The task is to find, among 10 crystals that contain bismuth, a crystal whose effective electron mass is 0.102 mₑ, with a tolerance of 0.010 mₑ. Each candidate is calculated in turn using r2SCAN in VASP 6.6.1. The calculations use structures that had previously been relaxed with PBE+D3(BJ). The following table shows the band gap of the candidates, as found in earlier calculations.

| candidate | structure | band gap (eV) |
|---|---|---|
| BiAsF10 | P4/m | 2.71 |
| BiTeF | P6_3mc | 1.22 |
| BiSbS3 | P2_1/m | 0.69 |
| Bi3SbS6 | R3m | 0.66 |
| CuBiSCl2 | Cmcm | 0.85 |
| Bi2Sb2Te2SeS3 | Cm | 0.50 |
| Bi2Sb2Te3S3 | Cm | 0.44 |
| Bi2Sb2Se3S3 | Cm | 0.65 |
| BiSbTe3 | P2/m | 0.34 |
| BiSeS | C2/m | 0.91 |

Since earlier results for crystals that contain bismuth show the effective electron mass mostly to be larger when the band gap is larger, the candidates are chosen with this in mind.

Starting with Bi2Sb2Te2SeS3, we obtain an effective electron mass of 0.173 mₑ.

Since the value exceeds the target, the next candidate should have a smaller band gap. This is BiSbTe3, at 0.34 eV, which yields 0.107 mₑ.

Since this agrees with 0.102 mₑ, the crystal sought has been found, after two runs.